Which of the crystals of space group C2/m reaches a target shear modulus

We search 12 crystals of space group C2/m for one with a shear modulus of 25 GPa within 4 GPa, calculating the shear modulus with SevenNet-l3i5 in SevenNet for one candidate at a time.

Earlier calculations report the volume per atom of all candidates, and the table below summarises these values.

```
candidate   volume per atom (Å³)
Ca2SnTeO6                 13.728
Mg2Si2GeO8                10.832
Zr2Ta2ReW                 19.345
Ti3CN2                     9.827
Sc5Al2N7                  10.713
LiFeS2O8                  12.214
Nb8Ag2O21                 11.906
Sr2HfRuO6                 13.226
RbKTa2O6                  16.775
Y6ScGaN8                  13.808
Sc2CoMoO6                 12.363
Zr2HfN3                   12.082
```

For crystals of space group C2/m, earlier results link a larger volume per atom to a lower shear modulus in most cases, which directs the search.

A first calculation for Sc2CoMoO6 gives 36 GPa. Since the result is too high, the next candidate has a larger volume per atom. For Sr2HfRuO6 (13.226 Å³), we obtain 55 GPa. The result for Sr2HfRuO6 moves away from the target, against the rule of thumb, so volume per atom alone does not determine the outcome. We continue the search. To bring the value down, we select Y6ScGaN8, whose volume per atom of 13.808 Å³ is larger, and obtain 92 GPa. Here Y6ScGaN8 breaks the expected trend, ending further from the target, and volume per atom therefore cannot decide alone. The search continues. Being above the target, this points to a crystal with a larger volume per atom, and RbKTa2O6, at 16.775 Å³, yields 27 GPa. This crystal meets the requirement, and no further candidates need checking.